Screening crystals of space group Fddd by formation energy

We look for a formation energy of 0.51 eV/atom, within 0.06 eV/atom, among 11 crystals of space group Fddd. The candidates are calculated one after the other with PBEsol, run in Quantum ESPRESSO 7.5.

Earlier calculations give the mean nearest-neighbour distance of each candidate. The table below lists these values.

| candidate | mean nearest-neighbour distance (Å) |
|---|---|
| TiGe2 | 2.61 |
| Cs2NbCuSe4 | 2.72 |
| NbAl2 | 2.73 |
| Rb2Pd3Se4 | 2.71 |
| In2Ru | 2.77 |
| SiO2 | 1.62 |
| RuB2 | 2.02 |
| TiSi2 | 2.52 |
| Mg2Nb | 2.78 |
| Tl2Ru | 2.75 |
| Al2Ru | 2.57 |

A trend from earlier results guides the choice. Among crystals of space group Fddd, those whose mean nearest-neighbour distance is larger mostly have a formation energy that is higher.

The search opens with SiO2, whose formation energy turns out to be -2.87 eV/atom. Too low. To bring the value up, we move to a larger mean nearest-neighbour distance. The next candidate is Mg2Nb with 2.78 Å, and it gives 0.48 eV/atom. The result lies within the tolerance, so we have found the crystal we wanted after two runs.